The question: which of 11 crystals of space group C2/m that contain bromine has a band gap of 2.41 eV, within 0.10 eV? We calculate the band gap with PBE+D3(BJ) in GPAW 26.7.0, one candidate at a time.

The table lists the formation energy of each candidate, as known from earlier calculations.

\begin{tabular}{lr}
\hline
candidate & formation energy (eV/atom) \\
\hline
NbSeSBr2 & -0.9574 \\
AlCuBr4 & -0.9430 \\
LiBiBr4 & -1.2280 \\
InCuBr4 & -0.7905 \\
BiBr3 & -0.9808 \\
Mg2BrCl3 & -1.9462 \\
CrBr2 & -0.8567 \\
Bi4AsTe4Br & -0.2308 \\
GaCuBr4 & -0.7484 \\
ZnCdBr4 & -1.0426 \\
InAuBr4 & -0.6705 \\
\hline
\end{tabular}

Earlier results for crystals of space group C2/m that contain bromine show that those with a higher formation energy mostly have a smaller band gap. We use this to guide the choice.

Our first calculation, for AlCuBr4, gives 1.22 eV. Below the target, so we choose LiBiBr4, whose formation energy of -1.2280 eV/atom is lower, and obtain 2.39 eV. So this is the crystal we wanted, and the search ends here.